Target: a shear modulus of 5.88 GPa within 0.30 GPa for RbI (rock salt). Variable: share of I replaced by F. Calculations: PBEsol, VASP. The admissible settings are 0, 25, 75 and 100 %, and no others.

First result, at 75 %, is 8.88 GPa. Since the value is too high and one run cannot show the direction, the next run is at 0 %. It gives 5.26 GPa. Bracket: 0 % to 75 %. Run inside it, at 25 %: 5.98 GPa. This is within the tolerance, and the search ends. Exact value 5.88 GPa: at about 21.5 %, by interpolation between runs.

Summary of runs in the sequence carried out:

| share replaced (%) | shear modulus (GPa) |
|---|---|
| 75 | 8.88 |
| 0 | 5.26 |
| 25 | 5.98 |